For TiB2 (P6/mmm), we look for the uniaxial strain along x that gives a pressure of −4.9 GPa within 0.5 GPa, using PBE calculations in the unnamed plane-wave code. We restrict the calculations to the settings -2.5, -2, -1.5, -1, -0.5, +0.5, +1, +1.5, +2, +2.5 and +3 %, since the setup admits no others.

The first run, at −0.5 %, gives 1.4 GPa. The current value is too high. Since stretching a crystal lowers the pressure in it, the search moves to +1 %, which gives −2.6 GPa. A straight line through the last two runs reaches the target at about +1.86 %. The nearest available setting is +2 %, and it gives −5.1 GPa. With this result inside the tolerance around the target of −4.9 GPa, the search concludes after three runs.

All runs from this protocol appear below, in the order we carry them out.

| strain (%) | pressure (GPa) |
|---|---|
| −0.5 | 1.4 |
| 1 | −2.6 |
| 2 | −5.1 |